**Si3Ge2 (Cm): setting the lattice parameter b by share of Ge replaced by C**

The goal is the share of Ge replaced by C at which Si3Ge2 (Cm) has a lattice parameter b of 3.549 Å, to within 0.030 Å. Runs use PBEsol in GPAW. The calculations can be run at 0, 25, 50 and 75 % and at no other settings.

We start at 75 % and obtain 3.334 Å. 50 % is tried next and gives 3.557 Å. It was the only direction left, because the first run used an extreme setting and its value was too low. The result lies within the tolerance, and the search ends after two runs. Exactly 3.549 Å would need about 50.9 %, interpolated from the runs.